# Palladium-doped crystals screened for substitution energy

Target: a substitution energy of 10.741 eV, within 0.500 eV. Candidates: 10 palladium-doped crystals. Method: HSE06 in the unnamed plane-wave code, one candidate per run.

Values of distance to the site's neighbours for each candidate, from earlier calculations, are listed below.

```
candidate    crystal structure                      defect  mean distance to neighbours (Å)
Sr2AlGa3Au4               C222  Pd-doped, cell of 30 atoms                           2.5434
Ta2O5                     Cmmm  Pd-doped, cell of 28 atoms                           1.9455
NbN                    WC type  Pd-doped, cell of 36 atoms                           2.3769
AuSn                 NiAs type  Pd-doped, cell of 32 atoms                           2.7884
CdSiP2                   I-42d  Pd-doped, cell of 40 atoms                           2.3855
AlCu                      C2/m  Pd-doped, cell of 30 atoms                           2.6295
MnPt3               Cu3Au type  Pd-doped, cell of 32 atoms                           2.7689
Hf3N4                    I-43d  Pd-doped, cell of 28 atoms                           2.3658
TiN                  rock salt  Pd-doped, cell of 54 atoms                           2.3110
VPt3                    I4/mmm  Pd-doped, cell of 32 atoms                           2.7635
```

The selection uses a trend from earlier results for palladium-doped crystals: where the distance to the site's neighbours is larger, the substitution energy is mostly lower.

Pd-doped CdSiP2 is calculated first and gives 0.473 eV. Below target. Next is Pd-doped Ta2O5, with a smaller distance to the site's neighbours (1.9455 Å). Result: 12.239 eV. Above target. Next is Pd-doped TiN, with a larger distance to the site's neighbours (2.3110 Å). Result: 5.844 eV. Search status: closed, no match. Expected distance to the site's neighbours of the wanted crystal: 1.9455 Å to 2.3110 Å, as inferred from the completed runs and the search rule. Untried candidates in this interval: none. Closest result: Pd-doped Ta2O5, with 12.239 eV.